This part records a search among 15 crystals of space group Cm for a formation energy of -1.091 eV/atom, within 0.100 eV/atom. Each candidate was calculated on its own with r2SCAN in VASP 6.6.1.

For reference, this table shows the mean nearest-neighbour distance of each candidate from earlier calculations.

| candidate | mean nearest-neighbour distance (Å) |
|---|---|
| AlGaIn3AsP4 | 2.4330 |
| NaLiY2S4 | 2.6799 |
| Zr2HfTiO8 | 2.0079 |
| HfSnSO3 | 2.1172 |
| Y3Sc2InN6 | 2.3116 |
| GaIn4BSb6 | 2.6346 |
| AlGa3InAsP4 | 2.3879 |
| GeSn4Pb7 | 2.8637 |
| Ta2W2Mo | 2.7553 |
| HfSi5Ge6 | 2.4081 |
| Si5Ge7 | 2.3882 |
| AlCdAgTe3 | 2.6764 |
| YScAlInN4 | 2.1330 |
| TaNb2Al7Co2 | 2.6336 |
| Al3InS6 | 2.2963 |

In my earlier results for crystals of space group Cm, those with a larger mean nearest-neighbour distance mostly also have a higher formation energy. I used this to guide the choice, but only within crystals of space group Cm. The first candidate was HfSnSO3. Its formation energy came out as -2.276 eV/atom. The result was below the target, so the next run was AlGa3InAsP4, with its larger mean nearest-neighbour distance of 2.3879 Å. It gave -0.509 eV/atom. The last two results place the target at a mean nearest-neighbour distance of about 2.2987 Å on a straight line. Nearest among the remaining crystals is Al3InS6 (2.2963 Å), which gave -1.103 eV/atom. With this result within the tolerance, the search is over after three runs, and this is the crystal I was after.